It is asked at which biaxial strain in the (001) plane the density of Sn (Imma) reaches 7.750 g/cm³, within 0.020 g/cm³. The question is answered by calculations with PBEsol in GPAW. The settings open to calculation are restricted to -4.5, -3, -1.5 and 0 %.

The starting point is -3 %, for which 7.691 g/cm³ is found.

Because the current result is too low and stretching a crystal usually lowers its density, the search proceeds to -4.5 %. The value found there is 7.745 g/cm³. The target of 7.750 g/cm³ is reached at -4.5 %, where 7.745 g/cm³ is found, and the search is concluded after two runs.